Task: among 10 crystals that contain carbon, find one with a band gap of 2.497 eV ± 0.200 eV. Each candidate is calculated separately with G0W0@PBE in VASP 6.6.1. All crystal structures had been relaxed with r2SCAN before these calculations. For all candidates, the mean atomic mass is known in advance:

\begin{tabular}{lrr}
\hline
candidate & structure & mean atomic mass (u) \\
\hline
AgCNO & R3m & 37.5 \\
TiSi2C3 & P6\_3mc & 23.3 \\
NaSeCN & R3m & 32.0 \\
CaCN2 & R-3m & 20.0 \\
CO2 & P3\_221 & 14.7 \\
SnCN2 & R-3m & 39.7 \\
GeC & P3m1 & 42.3 \\
SiC3 & P-4m2 & 16.0 \\
CaZnC2O6 & R-3 & 22.5 \\
SiSnC2 & P-4m2 & 42.7 \\
\hline
\end{tabular}

The mean atomic mass serves as a guide here, since earlier results for crystals that contain carbon show that a higher mean atomic mass mostly comes with a smaller band gap.

1. The first candidate is CO2, with a band gap of 9.079 eV.
2. The value exceeds the target, so the next candidate has a higher mean atomic mass. GeC, at 42.3 u, gives 2.551 eV.

That is the crystal sought. Search complete after two runs.